**Matching a wanted minimum direct gap within a set of sheets that contain selenium**

Calculations with rVV10 in VASP 6.6.1 were made one candidate at a time to find which of 14 sheets that contain selenium had a minimum direct gap of 0.69 eV, with a tolerance of 0.04 eV. Previous calculations supplied the mean nearest-neighbour distance of all candidates, which are set out in the following table.

```
candidate            form  mean nearest-neighbour distance (Å)
PtSe2            2 layers                                2.567
SnBiSbSe4        2 layers                                2.947
MoTeSe           2 layers                                2.646
ScSbSe3      single layer                                2.764
SbSe2            2 layers                                2.572
Hf4SeS7      single layer                                2.575
SnAs2Te2Se2  single layer                                2.850
GeBi2Te2Se2  single layer                                2.930
AsSe2        single layer                                2.427
GeSnSe2          3 layers                                2.677
Sn2SeS3      single layer                                2.645
Zr2SeS3      single layer                                2.605
WTeSe        single layer                                2.651
MoSe2        single layer                                2.573
```

The selection was guided by earlier results for sheets that contain selenium, in which the minimum direct gap was mostly smaller where the mean nearest-neighbour distance was larger. The first crystal calculated was GeBi2Te2Se2. Its minimum direct gap came out at 0.57 eV. This was too low, so a crystal with a smaller mean nearest-neighbour distance was taken next: SnAs2Te2Se2, whose mean nearest-neighbour distance was 2.850 Å. It gave 0.48 eV. With SnAs2Te2Se2, the search moved away from the target, contrary to the rule of thumb. The mean nearest-neighbour distance clearly did not account for everything, and the search continued. Since the result was too low, the search moved to GeSnSe2, a crystal with a smaller mean nearest-neighbour distance of 2.677 Å. Its value was 0.65 eV. This crystal was therefore the one sought, and the search ended after three runs.